## Finding the strain along [100] under uniaxial stress that sets the volume per atom of NbMoSi2Ge2 (F222)

At which strain along [100] under uniaxial stress does the volume per atom of NbMoSi2Ge2 (F222) reach 14.879 Å³, within 0.008 Å³? Calculations with r2SCAN in GPAW answer this. Only the values -2.25, -1.5, -0.75 and 0 % can be sampled in the calculations.

The first run, at 0 %, gives 14.929 Å³. The last value was too high. It is known that stretching a crystal usually gives it more volume. This points to −0.75 % as the next setting. The run gave 14.874 Å³. The result is within the tolerance, so the search stops. In total we made two runs. By interpolation, the value would be exactly 14.879 Å³ at about −0.682 %.